Our task is to locate the share of N replaced by As that brings the density of BN (zinc blende) to 5.322 g/cm³, within 0.040 g/cm³, by means of PBEsol+D3(BJ) calculations in GPAW. Calculations are available only at the following settings: 0, 25, 50, 75 and 100 %.

The calculation at 0 %, our starting point, gives 3.557 g/cm³. The first run was placed at one end of the range of settings, and its result came out too low. Only settings on one side are left to try, so the search moves to 25 %, which gives 4.400 g/cm³. A linear estimate from the last two results places the target near 52 %. We therefore run at 50 %, the nearest setting available, and obtain 4.952 g/cm³.

Drawing a straight line through the two most recent points, we expect the target at roughly 67 %. The closest setting we can use is 75 %. It gives 5.241 g/cm³. Since the last step moved toward the target without reaching it, we continue to 100 %, where the result is 5.350 g/cm³. The result is within the tolerance, so the target of 5.322 g/cm³ is met and no further runs are needed. An interpolation between the runs places the exact value 5.322 g/cm³ at roughly 93.6 %.